The runs below search 11 crystals of space group I-4 for one whose band gap is 1.9 eV, allowing 0.1 eV either way. Each run covers one candidate and uses PBE0 in VASP. Before these calculations, all structures were relaxed with a different method, PBE.

The following table shows the mean atomic mass of all candidates, known in advance.

```
candidate   mean atomic mass (u)
ZrSi4GeN8                   27.7
SrHfTiPbO6                  61.7
Ga5As4P                     67.9
Si4GePbN8                   36.0
ZrHfTi2O8                   41.1
TiSi4GeN8                   24.6
HfSi4GeN8                   34.0
AlIn4As5                    86.1
SiGe5N8                     35.9
AlIn4Sb5                   109.5
Ga2CdTe4                   108.9
```

Within crystals of space group I-4, previous results show an opposite trend between the two properties: as the mean atomic mass increases, the band gap mostly decreases. The next candidate is chosen with this in mind.

The search starts with SiGe5N8, whose band gap turns out to be 4.1 eV. Too high, so the next choice is AlIn4As5, whose mean atomic mass is higher (86.1 u). The result is 1.2 eV. Drawing a straight line through the last two points gives a mean atomic mass of roughly 74.0 u for the target, and the nearest remaining candidate, Ga5As4P (67.9 u), yields 1.9 eV. The search stops here, since this crystal is the one that was looked for.